For MnCuSb (I-4m2), we search for the biaxial strain in the (001) plane that brings the strain normal to the plane to -1.0 %, within 0.2 %. Each run uses MACE-MPA-0 in MACE. Only the settings -2, -1, +1 and +2 % are available for a run, and the search stays within them.

At +2 %, the first calculation yields -1.9 %. At this point the value is too low. The next run uses +1 %, because a crystal that is stretched in a plane usually gets thinner across it, and it gives -1.0 %. This lies within the tolerance, so the search stops after two runs.